Which of 10 crystals of space group R-3m has a band gap of 5.2 eV, within 0.2 eV? We calculate the band gap one candidate at a time with HSEsol in VASP 6.6.1. We take the structures from an earlier relaxation with PBEsol. We start from the mean atomic mass, already known for all candidates:

<table>
<tr><th>candidate</th><th>mean atomic mass (u)</th></tr>
<tr><td>Mg3ZnO4</td><td>25.3</td></tr>
<tr><td>NaCoO2</td><td>28.5</td></tr>
<tr><td>HgPbTe2</td><td>165.7</td></tr>
<tr><td>GaInCu2O4</td><td>47.0</td></tr>
<tr><td>Cu3AgO2</td><td>55.1</td></tr>
<tr><td>NaYbS2</td><td>65.0</td></tr>
<tr><td>TiCdN2</td><td>47.1</td></tr>
<tr><td>Zr3TiS8</td><td>48.2</td></tr>
<tr><td>InSb</td><td>118.3</td></tr>
<tr><td>Y2AlIn2N5</td><td>50.4</td></tr>
</table>

Earlier results for crystals of space group R-3m show that those with a higher mean atomic mass mostly have a smaller band gap. We use this to guide the choice.

For NaYbS2, the first candidate, we get 3.1 eV. Too low, so we pick Mg3ZnO4, with a lower mean atomic mass of 25.3 u, and get 5.1 eV. So this crystal is the one we look for, found after two runs.